At which biaxial strain in the (111) plane does the Young's modulus of GaAs (zinc blende) reach 110.53 GPa, within 0.40 GPa? Calculations with PBEsol in Quantum ESPRESSO answer this. Calculations can be done at -4.5, -3, -1.5 and 0 % and at no other setting.

Starting at −4.5 %, the result is 115.44 GPa.

A value that is too high at the outermost setting leaves a single direction open. The search therefore continues with −1.5 % and obtains 110.69 GPa.

With this value the target of 110.53 GPa is met, and no further run is needed.